**Which biaxial strain in the (0001) plane gives La4HfTi3O14 (R-3m) the volume per atom we want?**

At which biaxial strain in the (0001) plane does the volume per atom of La4HfTi3O14 (R-3m) reach 13.23 Å³, to within 0.03 Å³? Calculations with PBE in VASP can answer that. The search is confined to -3.6, -2.4, -1.2 and 0 %, as these are the only settings at which runs can be made.

A first calculation is made at 0 %. It returns 13.40 Å³. It is well established that stretching a crystal usually gives it more volume. Given that the current value is too high, -1.2 % is the natural next choice, and it yields 13.21 Å³. This lands close enough to the target of 13.23 Å³, and the search stops there. For exactly 13.23 Å³, interpolation between the runs gives a setting of about -1.07 %.